Target: a band gap of 4.380 eV, within 0.200 eV, among 12 crystals that contain aluminium. Candidates are calculated sequentially with LDA in GPAW 26.7.0. The geometries used here were obtained from an earlier relaxation with PBEsol. Each candidate's mean atomic mass has already been determined and is shown in the following table.

| candidate | structure | mean atomic mass (u) |
|---|---|---|
| KAlSiO4 | P31c | 22.6 |
| AlIn5Sb4As2 | Cm | 103.2 |
| AlGa4BP6 | Cm | 41.9 |
| LuScAlInO6 | R3 | 45.8 |
| GaAl3N4 | Pm | 25.8 |
| MgAl | R-3m | 25.6 |
| HfAl2 | P6_3/mmc | 77.5 |
| Y2Sc2AlInN6 | P2/m | 41.1 |
| Al2Se3 | R-3c | 58.2 |
| YScAl2O6 | Imm2 | 28.4 |
| AlGaCu2O4 | P-3m1 | 36.0 |
| Al2CoNi | P4/mmm | 42.9 |

The choice of candidate is guided by earlier results for crystals that contain aluminium: in these, the mean atomic mass and band gap mostly move in opposite directions, so a higher mean atomic mass points to a smaller band gap.

1. The first candidate is HfAl2, with a calculated band gap of 0.000 eV.
2. The result lies below the target. We therefore move to a lower mean atomic mass and try KAlSiO4 (22.6 u), which gives 4.389 eV.

That matches the target within the tolerance, and the search stops.